Share of Te replaced by Se and the mean nearest-neighbour distance of Te (P3_221)

The aim is to find the share of Te replaced by Se at which Te (P3_221) has a mean nearest-neighbour distance of 2.4454 Å within 0.0200 Å, using PBEsol calculations in GPAW. Runs are available only at 0, 16.7, 66.7, 83.3 and 100 %.

The search starts at 83.3 %, where the value is 2.4883 Å.

Too high, but one run gives no direction. A second run at 100 % yields 2.4427 Å.

This meets the target of 2.4454 Å within the allowed deviation. No further runs are needed.